We seek the biaxial strain in the (100) plane at which Al3BAs4 (Amm2) attains a volume per atom of 20.5 Å³, within 0.1 Å³, using PET-OMat-S+D3(BJ) calculations in UPET 0.3.1. Calculations are, however, available only at -1.5, 0, +1.5 and +3 %, so the answer must be drawn from these settings alone.

A first calculation at +1.5 % produces 20.9 Å³. Because stretching a crystal usually gives it more volume, a value that is too high indicates which side of the range to explore. The next run, at 0 %, yields 20.4 Å³. This falls within the tolerance, and the search concludes after two runs.